# Which of the crystals of two elements has the product of resistivity and mean free path we want

Among 11 crystals of two elements, is there one whose product of resistivity and mean free path comes to 11.795 ×10⁻¹⁶ Ω m², within 0.500 ×10⁻¹⁶ Ω m²? The product of resistivity and mean free path of each candidate is worked out in turn, using r2SCAN in the unnamed plane-wave code. Previous calculations supply the volume per atom of all the candidates, gathered in the table below.

| candidate | volume per atom (Å³) |
|---|---|
| HfAu2 (I4/mmm) | 18.35 |
| TaV (P4/mmm) | 15.78 |
| AgMo3 (Cmmm) | 16.00 |
| TiAl (P-6m2) | 16.62 |
| Zr2Ni (I4/mcm) | 18.30 |
| AgPt (I4_1/amd) | 16.16 |
| TiGe (P6_3/mmc) | 21.38 |
| InPd5 (R32) | 15.63 |
| Zr2Si (I4/mcm) | 19.40 |
| NbW (Cmmm) | 16.76 |
| MgAg3 (Cu3Au type) | 17.46 |

The choice is guided by what earlier results show for crystals of two elements: those with a larger volume per atom mostly also have a larger product of resistivity and mean free path.

For HfAu2, the first crystal calculated, the product of resistivity and mean free path is 20.434 ×10⁻¹⁶ Ω m².

Too high, so we turn to a smaller volume per atom, choosing NbW (16.76 Å³), which gives 6.798 ×10⁻¹⁶ Ω m².

A straight line through the last two results puts the target at a volume per atom of about 17.34 Å³. The nearest of the remaining candidates is MgAg3, at 17.46 Å³, and it gives 8.594 ×10⁻¹⁶ Ω m².

From the last two results, the linear estimate is a volume per atom of about 18.71 Å³. Zr2Ni comes nearest among those not yet tried, with 18.30 Å³, and gives 14.464 ×10⁻¹⁶ Ω m².

That brings the search to a close, empty-handed. Both the rule used to pick candidates and the results in hand indicate that the crystal sought would have a volume per atom in the range from 17.46 Å³ to 18.30 Å³. There is, though, no candidate yet to be tried within that range. Across all four runs, the nearest figure was 14.464 ×10⁻¹⁶ Ω m², for Zr2Ni.